The target was a change in volume per atom of -2.18 %, within 0.10 %, for Ti2SnPbO6 (P4/mmm), to be reached by choosing the pressure. The calculations were done with PBEsol in the unnamed plane-wave code. Runs were possible only at 1.5, 3, 4.5 and 6 GPa.

The first calculation was done at 3 GPa and gave -1.51 %. The value exceeded the target, and one run alone gave no direction. A run at 1.5 GPa followed and gave -0.77 %.

The straight line through the two latest points met the target at about 4.4 GPa. At 4.5 GPa, the nearest available setting, the result was -2.22 %. That value was close enough to -2.18 %, and the search stopped there, having taken three runs.